The pressure at which the lattice parameter c of Si2Ge5C3 (Cm) reaches 4.73 Å, within 0.01 Å, is sought. It is determined by calculations with PBEsol in GPAW 26.7.0. No settings other than 0, 4, 8 and 12 GPa are available for runs.

A first calculation is made at 0 GPa, with the result 4.77 Å. The current value being too high, the next setting is taken on the side indicated by the fact that pressure usually shortens the lattice parameters. At 4 GPa, 4.71 Å is found. The search ends without a suitable setting. The neighbouring settings 0 GPa and 4 GPa give results on either side of the target, 4.73 Å, and both lie outside the tolerance. The nearest result, 4.71 Å, belongs to 4 GPa. Linear interpolation places the target at about 2.7 GPa.